# Searching films with (010) faces for a wanted ionisation energy

Using HSE06@PBE in GPAW, I compute the ionisation energy of one candidate after another among 9 films with (010) faces until one is at 9.765 eV to within 0.050 eV. The crystal structures had been relaxed with PBE before these calculations.

Earlier calculations give the following band gaps for the candidates:

```
candidate,crystal structure,film,band gap (eV)
Ga2InN3(010),Cm,5.0 Å,1.527
ZnCdHg2S4(010),Cm,6.2 Å,2.221
Zn3Te2S(010),Cm,18.9 Å,1.921
SiGeO4(010),P2_1/c,10.9 Å,4.578
SiGe5(010),Imm2,"6.1 Å, H-capped",1.876
AlIn2As2P(010),Cm,4.2 Å,2.457
ZnAs(010),Pbca,7.3 Å,1.657
Ga3InN4(010),Cm,8.3 Å,2.102
MgSiSb2(010),Pna2_1,9.0 Å,1.308
```

For films with (010) faces, earlier results suggest that when the band gap is larger, the ionisation energy is mostly higher as well. That guides my next pick.

I started with ZnAs(010) and got 5.317 eV.

Too low. I moved to SiGeO4(010), whose band gap is larger (4.578 eV), and got 9.752 eV.

Good enough: this crystal meets the target, and it took two runs.